Using PBE+D3(BJ) in VASP 6.6.1, we search for the biaxial strain in the (0001) plane at which the effective hole mass of WMoSe4 (P-6m2) equals 0.800 mₑ to within 0.004 mₑ. The calculations, however, can be carried out only at 0, +0.5, +1 and +1.5 %, so any answer has to come from among these settings.

We begin at +1 %, where the calculation yields 0.820 mₑ. The value is above the target, but from one run alone we cannot tell in which direction to go. A second run at +0.5 % gives 0.848 mₑ.

By a linear estimate from the last two runs, the target should lie at about +1.36 %. The run at +1.5 %, the nearest setting available, gives 0.799 mₑ. At +1.5 % we have 0.799 mₑ, close enough to 0.800 mₑ, and the search is complete after three runs.